## Search over biaxial strain in the (11-20) plane for a target density in TiMo3CN3 (P3m1)

We run VASP with PBE at several values of the biaxial strain in the (11-20) plane until the density of TiMo3CN3 (P3m1) lies within 0.010 g/cm³ of 8.128 g/cm³. Runs are possible only at -2.25, -1.5, -0.75 and 0 %, and the search therefore stays within this set.

We begin with a run at 0 %. It gives 7.967 g/cm³. So far the value is too low. We know that stretching a crystal usually lowers its density. The next run therefore uses -0.75 % and returns 8.048 g/cm³. A straight line through the two latest runs points to about -1.49 %. The closest available setting, -1.5 %, returns 8.127 g/cm³. This is close enough to the target of 8.128 g/cm³, and the protocol ends after three runs.